**Finding a crystal with a wanted substitution energy among cadmium-doped crystals**

Among 9 cadmium-doped crystals, which reaches a substitution energy of 0.355 eV to within 0.080 eV? Calculations with the unnamed plane-wave code at the r2SCAN+rVV10 level, one crystal at a time, decide it. From earlier calculations, the candidates have the following distances to the site's neighbours:

\begin{tabular}{lrrr}
\hline
candidate & crystal structure & defect & mean distance to neighbours (Å) \\
\hline
MgZnGeSnO6 & R3 & Cd-doped, cell of 40 atoms & 2.138 \\
CuInS2 & P-4m2 & Cd-doped, cell of 32 atoms & 2.514 \\
TiAg & P4/nmm & Cd-doped, cell of 32 atoms & 2.924 \\
Nb3Sn & Pm-3n & Cd-doped, cell of 32 atoms & 2.965 \\
Ga3InP4 & Amm2 & Cd-doped, cell of 32 atoms & 2.484 \\
GeSb4Te7 & P-3m1 & Cd-doped, cell of 48 atoms & 3.048 \\
ZnCu2GeS4 & I-42m & Cd-doped, cell of 40 atoms & 2.515 \\
CaSc2O4 & Cmcm & Cd-doped, cell of 42 atoms & 2.385 \\
Cu3PSe4 & Pmn2\_1 & Cd-doped, cell of 32 atoms & 2.646 \\
\hline
\end{tabular}

Earlier results for cadmium-doped crystals show that those with a larger distance to the site's neighbours mostly have a lower substitution energy, which guides the choice. Starting with Cd-doped Ga3InP4, the substitution energy comes out as 1.215 eV. Above the target, hence Cd-doped Cu3PSe4 next, whose distance to the site's neighbours of 2.646 Å is larger. Result: 0.177 eV. The last two results, joined by a straight line, suggest a distance to the site's neighbours of roughly 2.618 Å. The remaining candidate nearest to it, Cd-doped ZnCu2GeS4 at 2.515 Å, yields 0.398 eV. That is within tolerance. This crystal is the one looked for, and the search ends.